The lattice parameter a of Ti2TaPd3Ge3 (Amm2) as a function of share of Pd replaced by Ni, with a search for a target value

I look for the share of Pd replaced by Ni at which the lattice parameter a of Ti2TaPd3Ge3 (Amm2) comes to 3.706 Å, within 0.003 Å, using PBEsol in VASP 6.6.1. I can give results for 0, 33.3, 66.7 and 100 % only, since these are the settings at which runs are possible.

I start at 0 %, which gives 3.736 Å. At the extreme setting used first, the computed value is too high. The remaining settings lie on a single side, and 66.7 % is taken next. It gives 3.708 Å. It meets the target of 3.706 Å within the tolerance, so I made no further runs.